I want to find which of 14 crystals that contain tellurium has a mean nearest-neighbour distance of 2.6874 Å, within 0.0100 Å. I calculate the mean nearest-neighbour distance for one candidate at a time with PBE+D3(BJ) in VASP 6.6.1. For each candidate I already have the mean atomic mass:

| candidate | mean atomic mass (u) |
|---|---|
| MnBi2Te2Se2 (R-3m) | 127 |
| MnFeTeSe (Pmm2) | 79 |
| Bi2TeI (R-3m) | 168 |
| TiPTe3 (R-3) | 92 |
| ZrHfTeSeS2 (Pm) | 90 |
| ZrHf2Te3Se3 (P3m1) | 119 |
| VInTe2Se2 (P-6m2) | 96 |
| NbPtTe4 (P2/m) | 133 |
| Bi3Te2O (P-3m1) | 150 |
| V2TeSe3 (Pmn2_1) | 78 |
| MoSnTeSe3 (P3m1) | 97 |
| WTeSe (P-3m1) | 130 |
| Sn4TeSe2S5 (Pm) | 77 |
| Hf3TeSe5 (R3) | 118 |

I go by a trend among crystals that contain tellurium: a higher mean atomic mass usually comes with a larger mean nearest-neighbour distance.

The first candidate is ZrHf2Te3Se3, and its mean nearest-neighbour distance comes out as 2.7383 Å. The result is above the target, so I picked Hf3TeSe5, with a lower mean atomic mass of 118 u. Result: 2.6850 Å. That matches 2.6874 Å within tolerance, so I have my crystal.